This section finds, by PBEsol calculations in GPAW, the thickness of a film with (10-10) faces at which the electron affinity of ZnSe (wurtzite) comes within 0.040 eV of 4.152 eV. The crystal structures were relaxed beforehand with PBE. Calculations are available only at 3.5, 7, 10.5 and 14 Å.

Starting at 7 Å, the value obtained is 3.980 eV.

This is too low. The direction of the dependence is not yet known, so a second run is made at 3.5 Å. It gives 3.364 eV.

Since the result moved away from the target, the search turns to the other side, 10.5 Å, giving 4.145 eV.

This is within the tolerance of the target, and the search ends.